This section finds the biaxial strain in the (001) plane that gives Co2NiB (Pnma) a volume per atom of 9.528 Å³. The tolerance is 0.010 Å³. PET-OMat-S calculations in UPET 0.3.1 are used. Calculations can be done at 0, +0.75, +1.5 and +2.25 % only.

The first run, at 0 %, gives 9.356 Å³. The current result is too low. It is known that stretching a crystal usually gives it more volume. This points to +1.5 %, which gives 9.485 Å³. A straight line through the last two runs reaches the target at about +2.00 %. The nearest available setting is +2.25 %. It gives 9.552 Å³. No available setting meets the target. The results for the neighbouring settings +1.5 % and +2.25 % bracket 9.528 Å³, but both lie outside the tolerance. +2.25 % comes closest, at 9.552 Å³. Between the two, a straight line gives about +1.98 %.